Our question concerns Ti2CuW2 (Cm): what strain along [010] under uniaxial stress brings its volume per atom to 15.42 Å³, give or take 0.01 Å³? To find out, we run MACE-MPA-0 calculations in MACE. Only -1, 0, +1 and +2 % are available as settings for the runs, and any answer must be chosen from among them.

A first run at 0 % gives a value of 15.39 Å³.

Since the value is too low and stretching a crystal usually gives it more volume, there is no need to test settings on the other side. The next run, at +1 %, produces 15.42 Å³. This result is within the tolerance, which completes the search.